# Which thickness of a film with (100) faces brings ZrGa3 (I4/mmm) to the target work function?

This part looks for the thickness of a film with (100) faces that gives ZrGa3 (I4/mmm) a work function of 4.258 eV, within 0.006 eV. All runs use PBEsol in GPAW 26.7.0. Calculations are only available at the following settings: 3.9, 5.8, 7.7 and 9.7 Å.

The starting point is 3.9 Å, with a result of 3.958 eV. A first run at the outermost setting gave a value that was too low. The only way to go from there is toward the other end, so we tried 5.8 Å next and got 4.157 eV. That moved in the right direction, though not far enough. The next run is at 7.7 Å, further on, and gives 4.240 eV. The last step went the right way but not far enough, so we go further, to 9.7 Å. That gives 4.255 eV. That is inside the tolerance for a target of 4.258 eV, so we stop after four runs.